Find the biaxial strain in the (001) plane for which the density of Ge3C2 (Cm) is 5.57 g/cm³, to within 0.01 g/cm³. The density comes from PBE calculations in GPAW. The available settings are -0.75, 0, +0.75 and +1.5 %. There are no runs at any other setting.

At 0 %, the result is 5.67 g/cm³.

We know that stretching a crystal usually lowers its density. With the current value too high, that points to +0.75 %, and the run there gives 5.62 g/cm³.

Draw a straight line through the last two points: it hits the target near +1.50 %. We take +1.5 %, the closest setting, and get 5.57 g/cm³.

+1.5 % gives 5.57 g/cm³, which meets the target of 5.57 g/cm³. That took three runs.